### Adjusting pressure to bring TiO2 (P2_1/c) to a target lattice parameter b

I want the pressure at which TiO2 (P2_1/c) has a lattice parameter b of 4.8387 Å, to within 0.0002 Å. The runs are PBEsol calculations in the unnamed code. I can only run the calculations at 0, 4, 8, 12 and 16 GPa.

First run at 0 GPa: 4.8614 Å. The last result is too high, and pressure usually shortens the lattice parameters. I therefore chose 4 GPa as the next setting. Result: 4.8462 Å.

That moved the right way but not far enough, so I go further, to 8 GPa. It gives 4.8392 Å. The value moved toward the target without reaching it, so I continue to 12 GPa and get 4.8387 Å. This is close enough to 4.8387 Å, and the search ends.